The task is to find the biaxial strain in the (001) plane at which MgO (Pm-3n) has a band gap of 2.780 eV, to within 0.007 eV. The calculations use PBEsol in GPAW 26.7.0. The crystal structures used here had been relaxed beforehand with PBE. Only the following settings are available for runs: -3, -2, -1 and 0 %.

The run at 0 % comes first and gives 2.822 eV. The result at the extreme setting exceeds the target, which leaves settings on a single side. Of these, -1 % is the next to run, and it returns 2.784 eV. The value falls within the tolerance, so no further runs are needed. In all, the search took two runs.